Goal: find the biaxial strain in the (0001) plane at which the minimum optical phonon frequency of ScInN2 (R-3m) reaches 124 cm⁻¹, within 1 cm⁻¹. Calculations with PBEsol in VASP answer this. Possible settings: -2.4, -1.2, 0, +1.2 and +2.4 % only.

Starting at 0 %: 133 cm⁻¹. Too high, with no direction known from one run. Second run at +1.2 %: 129 cm⁻¹.

A linear estimate from the last two runs points to about +2.7 %. The closest available setting, +2.4 %, gives 124 cm⁻¹. The search ends with this run, as the result lies within the tolerance.